## Progress on finding a wanted refractive index among crystals that contain oxygen

We calculate the refractive index of 8 crystals that contain oxygen one by one with PBE+U in the unnamed plane-wave code until one reaches 2.425 within 0.004. The crystal structures come from an earlier relaxation with PBEsol.

Earlier calculations give the band gap for each candidate, as the table lists.

```
candidate	structure	band gap (eV)
Zr2HfTiO8	Amm2	3.13
TiGeO3	P4mm	1.76
BaTiO3	P4mm	2.35
HfTi3O8	Amm2	3.20
PbTiO3	P4mm	2.32
SrTiO3	P4mm	2.40
Zr3HfO8	Amm2	4.15
CaTiO3	P4mm	2.79
```

The choice follows a trend from earlier results for crystals that contain oxygen: where the band gap is larger, the refractive index is mostly lower. The search begins with PbTiO3. Its refractive index is 2.587. We are above the target and move to a larger band gap: HfTi3O8, at 3.20 eV, yields 2.373. The linear estimate through the last two points is a band gap of 2.99 eV. The nearest candidate still open is Zr2HfTiO8, with 3.13 eV. The result is 2.425. This crystal meets the criterion, and the search closes.